# Finding the biaxial strain in the (111) plane that gives Nb4AlTe8 (F-43m) a chosen strain normal to the plane

For Nb4AlTe8 (F-43m), the strain normal to the plane should reach 1.968 %, within 0.300 %. The biaxial strain in the (111) plane needed is found with PBEsol in VASP. The choice is limited to -3, -1.5, +1.5 and +3 %, since runs are possible only there.

Starting at +3 %, the value is -2.403 %. So far the result is too low, and a crystal that is stretched in a plane usually gets thinner across it. The search therefore continues with -1.5 %, giving 1.902 %. That lies close enough to the target of 1.968 %, and the search stops here.